Among 10 crystals that contain beryllium, we searched for one with a band gap of 6.812 eV, within 0.300 eV, calculating one candidate at a time with VASP 6.6.1 at the rSCAN level. All calculations were carried out on structures that had been relaxed beforehand using r2SCAN.

The table below gives the known mean atomic mass for all candidates.

```
candidate            mean atomic mass (u)
Be3InAs2P (P-6m2)                    46.1
KBe2BO3F2 (R-3c)                     17.1
Be3InSb2P (P-6m2)                    59.5
Zn2BeS3 (P3m1)                       39.3
BeCd4Te3Se2 (Cm)                     99.9
CaBe6CdS8 (P-42m)                    28.9
BeSe (zinc blende)                   44.0
Be3InBi2P (P-6m2)                    84.4
ZnBeCd3Te4Se (C222)                 100.1
KBe2BO3F2 (R32)                      17.1
```

Among crystals that contain beryllium, a higher mean atomic mass has mostly gone with a smaller band gap in earlier results, and the choice of candidates is guided by this.

1. Calculated first, Zn2BeS3 has a band gap of 3.382 eV.
2. Since the result falls short of the target, we moved to a lower mean atomic mass and calculated KBe2BO3F2 (R-3c) (17.1 u), obtaining 6.939 eV.

Since this lies within the tolerance, this crystal is the one that was looked for, and two runs were needed in all.